**Search over strain along [100] under uniaxial stress for a chosen band gap of Lu2Si2O7 (C2/m)**

The target was a band gap of 5.071 eV for Lu2Si2O7 (C2/m), within 0.010 eV, reached by varying the strain along [100] under uniaxial stress. The calculations used revPBE+D3 in SIESTA 5.4.2. The crystal structures had been relaxed with PBEsol before these calculations. Runs were possible only at -2.4, -1.2, 0, +1.2 and +2.4 %.

A first calculation at 0 % returned 4.989 eV. Too low, but one point did not fix the direction. A second run at +2.4 % gave 4.820 eV. A linear estimate from the last two runs put the target near -1.2 %. The run at -1.2 %, the closest setting available, gave 5.039 eV. The result moved toward the target but fell short. A run further on, at -2.4 %, gave 5.078 eV. The tolerance was met at this point, and the search for 5.071 eV was complete.